**A crystal with a chosen elastic constant C33 among crystals of space group R-3**

To find, among 12 crystals of space group R-3, the one with an elastic constant C33 of 231.2 GPa, within 7.0 GPa, I calculated the candidates one by one using rigid-ion Morse in LAMMPS.

Each candidate's mean nearest-neighbour distance was already available from earlier calculations, and the table below lists them.

\begin{tabular}{lr}
\hline
candidate & mean nearest-neighbour distance (Å) \\
\hline
ZnSnO3 & 2.01 \\
ZnSiO3 & 1.75 \\
ZnGeO3 & 1.87 \\
ZrCoO3 & 2.07 \\
Ba2Zr2Ti3O12 & 2.01 \\
MgSnO3 & 2.02 \\
Ba2Zr2Ge3O12 & 1.96 \\
ZrZnO3 & 2.07 \\
MgTiO3 & 1.93 \\
ScAlO3 & 1.90 \\
Sc2O3 & 2.08 \\
MgGeO3 & 1.88 \\
\hline
\end{tabular}

Among crystals of space group R-3, a larger mean nearest-neighbour distance has mostly gone with a lower elastic constant C33 in earlier results, which helped decide which candidate to try. I started with ZrCoO3, whose elastic constant C33 came out at 200.2 GPa. This was too low, which called for a smaller mean nearest-neighbour distance. I chose MgSnO3 at 2.02 Å, and the result was 225.7 GPa. That makes this crystal the one being looked for, and the search stops here.